Calculations with rigid-ion Morse, performed in LAMMPS, are used to locate the strain along [001] under uniaxial stress at which Ba2ZrTiO6 (P4/mmm) has a mean nearest-neighbour distance of 2.1778 Å, within 0.0006 Å. Within this study, a crystal can be computed at -1, -0.5, 0, +0.5 and +1 % only.

A first calculation at 0 % yields 2.1808 Å. It is well established that stretching a crystal usually moves its atoms apart. As the current result was too high, the setting -0.5 % was the sensible next choice, and it returned 2.1776 Å. The result falls within the tolerance, which concludes the search.